Question: which of the 15 crystals that contain hafnium reaches a band gap of 0.949 eV, within 0.040 eV? It is answered by calculating one candidate at a time with r2SCAN+D3(BJ)-ATM in the unnamed code. The crystal structures were relaxed beforehand with another method, PBE+D3(BJ).

The table gives the known mean atomic mass of the candidates:

| candidate | structure | mean atomic mass (u) |
|---|---|---|
| HfSnS4 | P3m1 | 70.9 |
| HfPt2Se6 | C2/m | 115.8 |
| HfSnSe4 | P-3m1 | 102.2 |
| Hf3Se5S | Cm | 106.9 |
| HfPt2Te6 | C2/m | 148.2 |
| Hf2Sn2Se7S | Cm | 98.3 |
| HfSnSe2S2 | Cm | 86.5 |
| ZrHfTe2Se2 | Cm | 113.8 |
| ZrHfTe2Se2 | C2/m | 113.8 |
| Hf2Sn2Se3S5 | Cm | 82.6 |
| Hf4PtSe2S8 | Cm | 88.2 |
| HfTeSe | C2/m | 128.4 |
| SrHfTe6 | Amm2 | 129.0 |
| Hf2Te3S3 | Pm | 104.5 |
| ZrHf2Se6 | C2/m | 102.4 |

Earlier results for crystals that contain hafnium show that those with a higher mean atomic mass mostly have a smaller band gap. This guides the choice of the next candidate. The search begins with Hf2Te3S3, which gives 0.000 eV. Too low. Next is HfSnS4, chosen for its lower mean atomic mass of 70.9 u, and it gives 1.356 eV. A straight line through the last two results puts the target at a mean atomic mass of about 81.0 u. Of the crystals left, Hf2Sn2Se3S5 comes nearest (82.6 u) and gives 1.058 eV. From the last two results, a linear estimate points to a mean atomic mass of about 86.9 u. Of the remaining crystals, HfSnSe2S2, at 86.5 u, is nearest. It gives 0.932 eV. The search therefore ends here, after four runs, with the crystal that reaches 0.949 eV.